# Finding a crystal with a target heat capacity at 300 K among crystals of three elements

Our question is which of 9 crystals of three elements has a heat capacity at 300 K of 21.37 J/(K·mol of atoms), allowing a tolerance of 0.30 J/(K·mol of atoms). We calculate the heat capacity at 300 K with PBEsol in Quantum ESPRESSO, one candidate after another. The table below lists the volume per atom of all candidates, taken from calculations done earlier.

| candidate | structure | volume per atom (Å³) |
|---|---|---|
| ZrCO4 | I4_1/amd | 9.334 |
| Sc4SbP3 | Pm-3m | 19.738 |
| NbAlIr2 | P4/mmm | 14.454 |
| Ti2CN | P4/mmm | 9.572 |
| MgTi3B8 | P6/mmm | 8.585 |
| CaWO4 | I4_1/amd | 14.892 |
| K2NiCl4 | P4/mmm | 27.576 |
| Mg4SiGe | P4/mmm | 21.251 |
| Na4HF3 | Pm-3m | 12.591 |

For crystals of three elements, earlier results suggest that a larger volume per atom usually goes together with a higher heat capacity at 300 K. This gives us a useful hint about which candidate to try next.

A first calculation for Ti2CN gives 17.80 J/(K·mol of atoms). Since the result is too low, the next candidate should have a larger volume per atom. CaWO4, at 14.892 Å³, gives 19.24 J/(K·mol of atoms). A linear estimate from the last two results gives a volume per atom of about 22.761 Å³. The closest remaining candidate is Mg4SiGe, at 21.251 Å³. The result is 23.23 J/(K·mol of atoms). From a linear estimate based on the last two results, the target lies at a volume per atom of about 18.287 Å³. Among those left, Sc4SbP3 is nearest (19.738 Å³) and gives 22.96 J/(K·mol of atoms). At this point the search has come to an end without a match. Judging from the results so far and the rule that guided the search, the crystal we are looking for should have a volume per atom between 14.892 Å³ and 19.738 Å³. However, none of the candidates we have not yet tried falls in that range, so there is nothing left to test. The closest result we obtained was that of Sc4SbP3, at 22.96 J/(K·mol of atoms), after four runs in total.